# Finding the share of S replaced by Te that gives ZrSO (P2_13) a target Debye temperature

I look for the share of S replaced by Te that gives ZrSO (P2_13) a Debye temperature of 433.47 K, within 8.00 K. Method: MACE-MPA-0, run in MACE 0.3.16. The available settings are 0, 25, 50, 75 and 100 %, and nothing in between.

Starting point 100 %. Result: 276.46 K.

Since the first run sat at an extreme setting and gave too low a value, only one direction is left to search. The next run used 75 %. It gave 283.90 K.

Closer, not there yet. I continue to 50 % and get 300.71 K.

Right direction, but not far enough. I go on to 0 %. It gives 433.08 K.

This is close enough to 433.47 K. The search ends after four runs.